Which of 13 crystals of three elements has a longitudinal speed of sound of 6.129 km/s, within 0.100 km/s? The search answers this by calculating one candidate at a time with SevenNet-l3i5+D3(BJ) in SevenNet 0.13.0.

The mean atomic mass is known for all candidates. The table lists it.

```
candidate             mean atomic mass (u)
Na3ZrF8 (Cmcm)                          26
NaSbSe2 (R-3m)                          76
Sr3MgO4 (Pm-3m)                         44
Rb3Mo2Cl9 (P6_3/mmc)                    55
Ti2GeO6 (C2)                            29
AlAgS2 (I-42d)                          50
Li9Bi2Sb (Immm)                         50
AlIn3Sb4 (Cm)                          107
GaIn5Sb6 (Cm)                          115
CaMg2Bi2 (P-3m1)                       101
Na3LiS4 (P-3m1)                         26
Y3AlO6 (R3)                             39
Sc3InO6 (R3)                            35
```

The choice of candidates is guided by earlier results. For crystals of three elements, those with a higher mean atomic mass mostly have a lower longitudinal speed of sound.

A first calculation for Y3AlO6 yields a longitudinal speed of sound of 6.767 km/s. The result is too high. So the search turns to a higher mean atomic mass. The choice is AlAgS2, at 50 u. Its result is 4.782 km/s. The straight line through the last two results points to a mean atomic mass of about 43 u. The next candidate is Sr3MgO4, at 44 u. Its value is 6.119 km/s. This value is close enough to the target. No further crystal is checked.